We want the share of P replaced by As that brings the maximum zone-centre vibration frequency of AlIn5P6 (Pmm2) to 364.9 cm⁻¹, to within 3.0 cm⁻¹. Calculations with PBEsol in VASP 6.6.1 are used to find it. In this workflow the setting can take the values 0, 33.3, 66.7, 83.3 and 100 % and nothing in between.

We start at 100 % and obtain 334.4 cm⁻¹. Since the first run already sat at one end of the range and fell short, the search can only continue in one direction. The next run uses 83.3 % and returns 358.0 cm⁻¹. Still short of the target after a step in the right direction, we go on to 66.7 %. The result is 365.4 cm⁻¹. This meets the target within the tolerance, and the search is complete after three runs.